**Which of the crystals of space group P3m1 that contain sulfur has the wanted band gap**

The aim is to find, among 8 crystals of space group P3m1 that contain sulfur, one whose band gap comes to 0.574 eV, within 0.060 eV. I ran LDA (VWN) in FLEUR MaX-R8.1 for one candidate at a time. Before these calculations, the crystal structures were relaxed with PBEsol. For all candidates the mean atomic mass was known beforehand, as listed here.

| candidate | mean atomic mass (u) |
|---|---|
| Mg2HgS3 | 58 |
| Zn6SeS5 | 53 |
| Zn5PbS6 | 61 |
| Mg3Se2S | 44 |
| Cd2HgS3 | 87 |
| Hg6SeS5 | 120 |
| Cd2TeS | 96 |
| Cd6SeS5 | 76 |

Among crystals of space group P3m1 that contain sulfur, the earlier calculations mostly pair a higher mean atomic mass with a smaller band gap. I applied this rule only to crystals of space group P3m1 that contain sulfur when choosing the next candidate.

For the first candidate, Cd2HgS3, I obtained 0.198 eV. That is too low, so I moved to a crystal with a lower mean atomic mass: Cd6SeS5, at 76 u. It gave 0.543 eV. With this result within the tolerance, the search is over after two runs, and this is the crystal I was after.